# Picking a crystal from films with (11-20) faces by its ionisation energy

Among 11 films with (11-20) faces, I wanted one with an ionisation energy of 4.05 eV, to within 0.10 eV. The ionisation energy was calculated with PBEsol in GPAW for one candidate at a time.

I collected the band gap of the candidates from earlier calculations in this table:

```
candidate,crystal structure,film,band gap (eV)
Zr2HfS6(11-20),P-3m1,7.0 Å,0.74
Rb2PdC2(11-20),P-3m1,8.0 Å,0.94
Ca2SbCl(11-20),P3m1,9.2 Å,1.29
Mg3P2(11-20),P-3m1,6.2 Å,0.67
HgS(11-20),wurtzite,8.3 Å,0.97
Mg4TeSeS2(11-20),P3m1,6.3 Å,2.57
MgCdS2(11-20),P3m1,6.1 Å,2.56
GaInAsN(11-20),R3m,3.6 Å,1.46
Y2SeC(11-20),–,"7 Å, Se at the surface",0.73
SiGe2(11-20),P3m1,"7.9 Å, H-capped",1.14
AlIn2As3(11-20),P3m1,4.2 Å,1.62
```

For films with (11-20) faces, earlier results point to a pattern: a larger band gap usually comes with a higher ionisation energy. That is what I went by here.

For MgCdS2(11-20), the first one I calculated, the ionisation energy is 6.22 eV.

That is too high, so next is a crystal with a smaller band gap: Ca2SbCl(11-20), with 1.29 eV. It gives 4.09 eV.

This is the crystal I was looking for, so the search ends here.